The aim is to find the biaxial strain in its plane at which the band gap of ZrPbBr6 (single layer) reaches 3.050 eV, to within 0.009 eV. This is determined from calculations with r2SCAN in VASP. Calculations are available only at -3, -1.5, 0, +1.5 and +3 %.

A first run at 0 % yields 3.093 eV. The value is above the target. One run alone does not indicate the direction, so a second is made at −1.5 %, giving 3.045 eV. As this is within the tolerance around the target, the search ends. By interpolation, a value of exactly 3.050 eV corresponds to about −1.34 %.